Searching over pressure for a target mean nearest-neighbour distance in AlNi (CsCl type)

For AlNi (CsCl type), we look for the pressure that gives a mean nearest-neighbour distance of 2.4850 Å (within 0.0020 Å). Calculations with MACE-MPA-0 in MACE will tell us. Our choice is limited to 0, 3, 6, 9 and 12 GPa. Any other setting is outside what we can compute.

Run one, at 0 GPa, gives 2.4982 Å. So far the value is too high. Since pressure usually brings the atoms closer together, the search moves to 6 GPa. That run gives 2.4714 Å. A linear estimate gives about 3.0 GPa. We pick 3 GPa, the closest available setting. The run gives 2.4842 Å. This is close enough to the target of 2.4850 Å. We stop here.